The task is to find, among 13 crystals of space group C2/m, a crystal whose transverse speed of sound is 4.141 km/s to within 0.080 km/s. Each candidate is calculated separately using UPET with PET-OMAD-S. I start from earlier calculations, which give the volume per atom for every candidate:

| candidate | volume per atom (Å³) |
|---|---|
| Hf4TiN5 | 11.01 |
| AlCuAg | 14.34 |
| Ta2Nb2VN5 | 10.15 |
| ZrNbN2 | 11.05 |
| MoP2 | 14.32 |
| HgSn2Pb3Te6 | 31.49 |
| Na2LiRh3O6 | 10.34 |
| In2CoAg3O6 | 13.22 |
| Ta5NbRu6 | 15.49 |
| YAl2GaN4 | 10.12 |
| Y2C3N6 | 12.50 |
| MgCuS2 | 17.04 |
| Ta2Nb4C3 | 13.75 |

Earlier results for crystals of space group C2/m indicate that the transverse speed of sound tends to be lower when the volume per atom is larger, so I chose candidates with this in mind.

Starting with HgSn2Pb3Te6, I get 1.509 km/s for the transverse speed of sound. The value is too low. So the next pick is AlCuAg, whose volume per atom is smaller, at 14.34 Å³. It gives 2.331 km/s. Since the result is too low, I moved to YAl2GaN4, whose volume per atom is smaller at 10.12 Å³. The result is 4.706 km/s. From a linear estimate over the last two runs, the volume per atom should be about 11.12 Å³. The closest remaining candidate is ZrNbN2 at 11.05 Å³, which gives 4.203 km/s. This crystal is the one that matches the target of 4.141 km/s, so the search is complete.